Which of 13 crystals of space group R3m had a minimum direct gap of 1.61 eV, within 0.10 eV? We calculated one candidate after another with WC in Quantum ESPRESSO 7.5. All structures had first been relaxed with r2SCAN.

The mean atomic mass was already known for each candidate and is listed below.

```
candidate   mean atomic mass (u)
RbS3Cl                      43.4
ZrHfPb2O6                   78.0
AlBN2                       16.5
YSc2Al2N5                   30.3
SnPb4TeS4                  120.3
AlGa3TlP5                   59.5
YSc2In2N5                   47.8
SrZrO2                      52.7
Al3GaAs3P                   50.8
Mg4CdS5                     37.0
Zn2SeS                      60.4
YSc2Ga2N5                   38.8
Zn2Cd2SeS3                  66.3
```

Among crystals of space group R3m, earlier results had shown that the minimum direct gap was mostly smaller where the mean atomic mass was higher. We used this to pick candidates.

The search began with AlBN2, at 3.92 eV. The value exceeded the target, so we moved to a higher mean atomic mass and took Zn2Cd2SeS3 (66.3 u), which gave 0.35 eV. A straight line through the last two results put the target at a mean atomic mass of about 48.7 u. Of those left, YSc2In2N5 came nearest, at 47.8 u, and gave 1.63 eV. That matched the target of 1.61 eV, so the search stopped after three runs.